This search goes through 10 crystals that contain barium to find a bulk modulus of 158.5 GPa, within 4.0 GPa. One candidate is calculated at a time, using PBEsol in the unnamed plane-wave code.

Previous calculations provide the formation energy for all candidates:

| candidate | formation energy (eV/atom) |
|---|---|
| Ba2CuTeO6 (I4/mmm) | -1.8492 |
| Ba3ZrSn2O9 (P-3m1) | -2.6845 |
| Ba2TaAsO6 (Fm-3m) | -2.5657 |
| BaNaTi2O6 (P4/mmm) | -2.7490 |
| BaW2S6 (C2/m) | -0.8812 |
| BaS (rock salt) | -2.1604 |
| BaLi2GeSe4 (I-42m) | -1.1618 |
| BaSrRh4Ge4 (C2/m) | -0.7803 |
| BaW2O6 (C2/m) | -2.4240 |
| Ba2RuPbO6 (P4/mmm) | -1.7654 |

For crystals that contain barium, earlier results show that the bulk modulus is mostly lower where the formation energy is higher. This helps in choosing which candidate to try.

First comes BaNaTi2O6, with a bulk modulus of 168.9 GPa. The result is above the target. A crystal with a higher formation energy is next, Ba2TaAsO6 at -2.5657 eV/atom, and it gives 152.0 GPa. Joining the last two results by a straight line suggests a formation energy of about -2.6362 eV/atom. Ba3ZrSn2O9, at -2.6845 eV/atom, is the nearest remaining candidate and gives 156.1 GPa. This is the crystal the search was aiming for.